Which of the tungsten vacancies in crystals that contain sulfur reaches the wanted defect formation energy

This section follows a search through 16 tungsten vacancies in crystals that contain sulfur for a defect formation energy of 4.803 eV, with a tolerance of 0.100 eV, where each candidate was calculated in turn with PBE+D3(BJ) in VASP.

Previous calculations supply the outward shift of the neighbours for all candidates, listed in the table that follows.

| candidate | crystal structure | defect | mean outward shift of neighbours (Å) |
|---|---|---|---|
| NbW3S8 | Pmm2 | W vacancy (site 3 of 3), cell of 23 atoms | 0.022 |
| TaWSeS3 | P3m1 | W vacancy, cell of 23 atoms | 0.006 |
| W3MoSe4S4 | Pmm2 | W vacancy (site 1 of 3), cell of 23 atoms | 0.023 |
| NbW3Se4S4 | P3m1 | W vacancy (site 2 of 3), cell of 35 atoms | 0.002 |
| VWSe2S2 | P-6m2 | W vacancy, cell of 23 atoms | -0.048 |
| TaWSe2S2 | P3m1 | W vacancy, cell of 23 atoms | 0.014 |
| W2Mo2Se3S5 | P3m1 | W vacancy (site 1 of 2), cell of 35 atoms | 0.045 |
| WMoTe2S2 | P3m1 | W vacancy, cell of 23 atoms | -0.029 |
| NbWS4 | Pmmn | W vacancy, cell of 23 atoms | 0.068 |
| W2TeS3 | P3m1 | W vacancy (next to 3 S and 3 Te), cell of 23 atoms | -0.047 |
| ZrWSeS3 | P3m1 | W vacancy, cell of 23 atoms | 0.046 |
| WMoTeS3 | P3m1 | W vacancy, cell of 23 atoms | -0.039 |
| W3MoS8 | P-6m2 | W vacancy (site 1 of 2), cell of 47 atoms | -0.002 |
| TaW2MoS8 | P3m1 | W vacancy (site 2 of 2), cell of 35 atoms | 0.003 |
| W3MoTe4S4 | P3m1 | W vacancy (site 2 of 3), cell of 35 atoms | 0.005 |
| W3MoSe7S | P3m1 | W vacancy (site 2 of 3), cell of 35 atoms | -0.061 |

For tungsten vacancies in crystals that contain sulfur, previous results indicate that the defect formation energy is mostly higher when the outward shift of the neighbours is larger, and the search made use of this.

The W vacancy in W2Mo2Se3S5 is taken first, and its defect formation energy comes to 6.209 eV.

The value is too high, which points to a crystal with a smaller outward shift of the neighbours, and the W vacancy in W3MoS8, whose outward shift of the neighbours is -0.002 Å, yields 6.429 eV.

Contrary to the rule of thumb, the W vacancy in W3MoS8 takes the value further from the target, which shows that the outward shift of the neighbours does not decide everything, and the search continues. Since the result lies above the target, the next candidate has a smaller outward shift of the neighbours. It is the W vacancy in W3MoSe7S, at -0.061 Å, and it gives 4.869 eV.

That matches 4.803 eV within the tolerance, so this crystal is the one being looked for.